For ZrHfIn2Si2 (P-3m1), the pressure is sought that gives a density of 8.03 g/cm³, with a tolerance of 0.03 g/cm³. All runs use PBE in VASP 6.6.1. Calculations can be carried out at the following settings only: 0, 2, 4, 6 and 8 GPa.

The first run is made at 0 GPa and gives 7.89 g/cm³.

At this stage the result is too low, and pressure raises the density. Setting 2 GPa is therefore run next. It gives 8.04 g/cm³.

With this result inside the tolerance, the search is concluded.

By interpolation between the runs, the setting for exactly 8.03 g/cm³ is about 1.87 GPa.